Here, 10 crystals that contain lanthanum are candidates for a formation energy of -0.8720 eV/atom, with a tolerance of 0.1000 eV/atom. Their formation energies are calculated singly with PBEsol, run in GPAW, until one fits.

The following table gives the volume per atom for every candidate, taken from earlier calculations.

\begin{tabular}{lr}
\hline
candidate & volume per atom (Å³) \\
\hline
LaGe2 (I4/mmm) & 25.65 \\
La2YAlO6 (P4/mmm) & 13.21 \\
NaLaNb2O6 (P4/mmm) & 12.69 \\
LaCo2As2 (I4/mmm) & 16.68 \\
LiLaZn4Ge4 (P4mm) & 18.81 \\
La2Al3Ga3Pd3Pt (P3m1) & 18.16 \\
LaTiGa4 (P6/mmm) & 18.94 \\
LaLuTa2O8 (C2) & 12.64 \\
LaHfN2 (P4/mmm) & 14.63 \\
LaTi2SbO6 (Cm) & 12.31 \\
\hline
\end{tabular}

In crystals that contain lanthanum, as earlier calculations show, a larger volume per atom mostly coincides with a higher formation energy. The search takes this tendency as its guide.

The search starts with LaTiGa4, which gives -0.4885 eV/atom. With the value above the target, La2Al3Ga3Pd3Pt is chosen for its smaller volume per atom of 18.16 Å³. Its result is -0.8502 eV/atom. That matches the target of -0.8720 eV/atom, so this crystal is the one being looked for.